Dependence of the mean nearest-neighbour distance of BP (zinc blende) on strain along [111] under uniaxial stress

At which strain along [111] under uniaxial stress does the mean nearest-neighbour distance of BP (zinc blende) equal 1.9769 Å, within 0.0009 Å? PBEsol calculations in SIESTA are used to answer this. Runs are available at -1, 0, +1 and +2 % and at no intermediate or further settings.

The run at 0 % is the first and gives 1.9724 Å. Because stretching a crystal usually moves its atoms apart, a value that is too low indicates which side to search. The next setting was +1 %, and the result was 1.9748 Å. A linear estimate from the last two results gives about +1.9 %. The closest setting that can be used is +2 %, and it gives 1.9771 Å. Since this is close enough to 1.9769 Å, the search is complete.